Given 8 crystals of space group P4/mmm, we look for one whose density of states near the Fermi level equals 0.418 states/eV per atom within 0.040 states/eV per atom, calculating candidates one by one with PBE in SIESTA. Structural relaxation was carried out separately, with PBEsol, prior to these calculations. Each candidate's mean atomic mass, known in advance, is given below.

| candidate | mean atomic mass (u) |
|---|---|
| Ca2MnCoO6 | 29.0 |
| La2FeSiO6 | 45.8 |
| La2NiSiS6 | 55.7 |
| Co2Ni5Pt | 75.8 |
| Li5MgP | 12.9 |
| CoNiSi4 | 38.3 |
| Fe2NiRu | 67.9 |
| TiTaGe2O6 | 47.0 |

In earlier results for crystals of space group P4/mmm, crystals with a higher mean atomic mass mostly have a higher density of states near the Fermi level. This rule, which applies to crystals of space group P4/mmm, directs the search.

A first calculation, for TiTaGe2O6, yields a density of states near the Fermi level of 0.309 states/eV per atom.

This is too low, so a crystal with a higher mean atomic mass is tried next: La2NiSiS6, whose mean atomic mass is 55.7 u. It gives 0.325 states/eV per atom.

The result falls short of the target. We therefore choose Fe2NiRu, whose mean atomic mass is higher (67.9 u), and obtain 1.313 states/eV per atom.

The search stops here after three runs. The rule and the data collected up to this point place the mean atomic mass of the wanted crystal between 55.7 u and 67.9 u, and none of the remaining candidates falls in that range. Of all results, La2NiSiS6's value of 0.325 states/eV per atom came closest.